## Finding the biaxial strain in the (001) plane that gives GaAs (zinc blende) a desired density

For GaAs (zinc blende), the biaxial strain in the (001) plane is sought at which its density comes to 4.985 g/cm³, within 0.009 g/cm³, by means of GFN1-xTB calculations performed with tblite. Calculations are available only at 0, +1.5, +3 and +4.5 %, so the answer can be given only in terms of these settings.

The first run, at +3 %, gives 4.854 g/cm³. The value obtained so far is too low, and since stretching a crystal usually lowers its density, the next run was placed at 0 %, which gave 4.986 g/cm³. No further calculation is required, as this result already lies within the tolerance.